The band gap of Zn2Cd2Te3Se (R3m) is calculated at several values of thickness of a film with (11-20) faces with PBE in VASP, until it reaches 1.267 eV to within 0.040 eV. Calculations are available only at 4.4, 6.7, 8.9 and 11.1 Å.

The search begins at 8.9 Å, which gives 1.417 eV. As the result is too high and the direction is not yet known, a further run is made at 11.1 Å. This gives 1.263 eV. This meets the target within the tolerance, so the search is complete after two runs.